The Debye temperature of crystals of space group C2: locating a chosen value

One at a time, 12 crystals of space group C2 are calculated with EAM in LAMMPS 22 Jul 2025 until one shows a Debye temperature of 402.80 K, within 9.00 K. Each candidate's mean atomic mass is known beforehand and appears in the table below.

```
candidate   mean atomic mass (u)
Co3NiCu4                      61
CoCu                          61
Pd7PtMo4                     110
CoNi3Pd2                      75
FeNi2Pd2Pt                    97
Pd5Pt3Mo4                    125
Ag3Au2Pt                     152
W3Mo5                        129
Pd3Pt5Mo4                    140
Co4Ag                         69
AgAu2Pt3                     181
CoNiCu                        60
```

Among crystals of space group C2, a higher mean atomic mass has mostly gone with a lower Debye temperature in earlier results, and this guides the search.

1. The search starts with CoNiCu, which gives 420.07 K.
2. Too high a result calls for a higher mean atomic mass, and Co4Ag, with 69 u, gives 326.50 K.
3. Too low a result calls for a lower mean atomic mass, and Co3NiCu4, with 61 u, gives 398.43 K.

Since this is within the tolerance of the target value, this crystal is the one that was looked for, found after three runs.